## Finding the biaxial strain in the (001) plane that gives GeSn (zinc blende) a set mean nearest-neighbour distance

r2SCAN+D3(BJ) calculations in GPAW 26.7.0 are used to find the biaxial strain in the (001) plane at which GeSn (zinc blende) has a mean nearest-neighbour distance of 2.623 Å, to within 0.002 Å. The available settings are -1.6, -0.8, 0, +0.8 and +1.6 %, and no runs can be made at other values.

Initial setting +0.8 % gives 2.647 Å.

Current value: too high. It is known that stretching a crystal usually moves its atoms apart. This points to -0.8 % as the next setting, and it gives 2.631 Å.

From a linear estimate, the target lies at about -1.60 %. Running the nearest setting, -1.6 %: 2.623 Å.

That is near enough to 2.623 Å, so the search ends after three runs.

The full set of runs follows, in order of execution.

```
strain (%)  mean nearest-neighbour distance (Å)
0.8                                       2.647
-0.8                                      2.631
-1.6                                      2.623
```